## Candidate search by maximum atomic spin moment across crystals of space group Pmmm

This memo reports a search among 13 crystals of space group Pmmm for one with a maximum atomic spin moment of 3.534 μB, to within 0.100 μB. Candidates are calculated one after another with PBE using VASP. Below are the candidates with their mean nearest-neighbour distance, obtained in earlier calculations.

| candidate | mean nearest-neighbour distance (Å) |
|---|---|
| FeCo2Pt3 | 2.6656 |
| MnCoPt2 | 2.6785 |
| TiIrRu2O8 | 1.9739 |
| SrCaTiRuO6 | 2.1054 |
| MnRu3 | 2.6258 |
| CrFeNi2 | 2.4754 |
| Mn2CoNi | 2.4917 |
| Al8CoNi7 | 2.4973 |
| CoCuAgPt | 2.6407 |
| Ga2Fe3Ag3 | 2.6609 |
| Fe2CoNi2Pd2Pt | 2.5915 |
| SrCoSO | 2.2513 |
| Fe3Ni4Hg | 2.5092 |

Within crystals of space group Pmmm, the mean nearest-neighbour distance and the maximum atomic spin moment have tended to rise together: those with a larger mean nearest-neighbour distance mostly have a larger maximum atomic spin moment. This informs the choice. A first calculation for Fe2CoNi2Pd2Pt returns 3.104 μB. Next, MnCoPt2, picked for its larger mean nearest-neighbour distance of 2.6785 Å because the last value was too low. It returns 3.527 μB. That matches the target of 3.534 μB, and the search ends after two runs.